At which pressure does the mean nearest-neighbour distance of CoCu2Ag3 (P4mm) reach 2.6054 Å, within 0.0010 Å? To answer this, calculations with PET-OMat-S in UPET are run at several settings. The calculations, however, can only be carried out at 0, 1.5, 3 and 4.5 GPa, and at no other settings.

The first run, at 0 GPa, gives 2.6252 Å. The result up to this point is too high. It is known that pressure usually brings the atoms closer together, so the setting has to be shifted accordingly, and with 3 GPa the calculation gives 2.6056 Å. The result is close enough to the target value of 2.6054 Å to fall within the tolerance, and the search is complete after two runs.